Which of 16 crystals of space group P3m1 has a band gap of 4.2 eV, within 0.1 eV? The band gap is calculated for one candidate at a time, with GLLB-SC in GPAW 26.7.0. These calculations start from structures relaxed with a different method, r2SCAN.

All candidates have a known mean atomic mass. The table gives these values.

```
candidate	mean atomic mass (u)
Sn2PbTe2Se	130
ScInO3	42
Si3Ge2Sn	58
Zn5HgTe6	108
Mg5HgS6	43
MgZn3SeS3	49
Zn3HgS4	66
MgZn3Se4	67
MgPbS2	74
SrMg2AsP	48
MgCd2Se3	81
Ga2InP3	58
Zn3SeS2	57
AlGa2Sb3	89
Zn5PbTe6	108
ZnCd3Se4	90
```

We choose candidates using a trend in earlier results for crystals of space group P3m1. In these, the band gap is mostly smaller when the mean atomic mass is higher.

1. MgCd2Se3 is the first candidate. It gives 2.0 eV.
2. Too low. A crystal with a lower mean atomic mass is next. ScInO3 has 42 u and gives 4.3 eV.

This is the crystal we were looking for. No more candidates are needed.